We determine, through calculations with PBEsol in Quantum ESPRESSO 7.5, the share of Se replaced by Te at which the Young's modulus of CaSe (rock salt) equals 63.1 GPa within 1.0 GPa. Runs were possible at 0, 25, 50, 75 and 100 % and at no other settings, which limits the question to these points.

Starting at 50 %, the calculation returns 72.2 GPa. Since the value is too high and one point gives no direction, we try 0 % next, which yields 85.5 GPa. Following a linear estimate of about 84 % from the last two runs, we take the closest available setting, 75 %, which gives 67.4 GPa. The straight line through the two latest points crosses the target at about 93 %, and the nearest available setting, 100 %, yields 63.6 GPa. This lies within the tolerance, so the search ends here.

Each run described in this section appears in the table below, arranged in the order in which it was made.

```
share replaced (%)  Young's modulus (GPa)
50                                   72.2
0                                    85.5
75                                   67.4
100                                  63.6
```